## Which biaxial strain in the (001) plane brings CoGe2 (rutile) to the wanted density

I searched for the biaxial strain in the (001) plane at which the density of CoGe2 (rutile) is 6.90 g/cm³, give or take 0.01 g/cm³, using AM05 in VASP. Only 0, +1, +2 and +3 % are available as settings for these runs.

At 0 %, the first result was 6.96 g/cm³. With the current value too high, and given that stretching a crystal usually lowers its density, the sensible next step was +2 %. It produced 6.83 g/cm³.

Going by a straight line through the last two points, about +0.9 % should hit the target. The nearest setting, +1 %, gave 6.90 g/cm³. That meets the target: at +1 %, the value is 6.90 g/cm³. It took three runs.